The density of WMoSiC (P3m1) depends on the biaxial strain in the (0001) plane, and PBEsol runs in GPAW 26.7.0 are used to find where it reaches 10.972 g/cm³, within 0.030 g/cm³. Only the settings -2, -1, 0, +1 and +2 % are supported for runs.

At +1 %, the first run yields 10.604 g/cm³. The current value is too low. Since stretching a crystal usually lowers its density, the next run uses −1 %, which gives 10.889 g/cm³. The linear estimate from the last two runs is about −1.6 %. The run at −2 %, the closest available setting, gives 11.024 g/cm³. Between −2 % and −1 % the result passes the target of 10.972 g/cm³, but both values stay outside the tolerance and no further setting is available. The best result is 11.024 g/cm³, at −2 %. A straight line through the two results reaches the target at about −1.6 %.